Sought here is the share of Cd replaced by Hg at which ZnCd5Te3Se3 (Cm) attains a volume per atom of 29.830 Å³, within 0.003 Å³, as calculated with Stillinger-Weber in LAMMPS. Only the following settings are available for the runs: 0, 20, 60, 80 and 100 %.

Starting at 0 %, the calculation yields 29.779 Å³. Because the opening run already used the outermost setting and came out too low, the search could move in one direction only. The next run used 20 %, with the result 29.829 Å³. That is close enough to 29.830 Å³, so the search stops after two runs.